Goal: a shear modulus of 62.95 GPa ± 4.00 GPa among 12 crystals of space group Pmmm that contain gallium. Candidates are calculated one by one (PET-OMat-S, UPET).

From earlier calculations, the candidates have the following formation energies.

| candidate | formation energy (eV/atom) |
|---|---|
| Al3GaAu2 | -0.117 |
| Mn3Ga2Co3N2 | -0.266 |
| Mn2AlGa | -0.228 |
| Al2GaInNi4 | -0.414 |
| HfTaGa4 | -0.129 |
| GaCu2Ag3Pd2 | -0.145 |
| Sc2AlGaN4 | -1.184 |
| YSc2GaN4 | -1.368 |
| Li2Al3Ga | 0.108 |
| Ti2AlGa | -0.445 |
| Mn2Al4GaNi | -0.260 |
| Sc4GaInN6 | -1.229 |

For crystals of space group Pmmm that contain gallium, earlier results link a higher formation energy mostly to a lower shear modulus. The next candidate is picked accordingly.

Mn2Al4GaNi comes first and yields 51.45 GPa.

The result is too low. Al2GaInNi4, with the lower formation energy of -0.414 eV/atom, follows and gives 50.18 GPa.

Al2GaInNi4 moves away from the target, so formation energy is not the only factor. Continuing. Since the value lies below the target, Ti2AlGa follows, with its lower formation energy of -0.445 eV/atom. It yields 62.49 GPa.

This crystal is therefore the answer, found after three runs.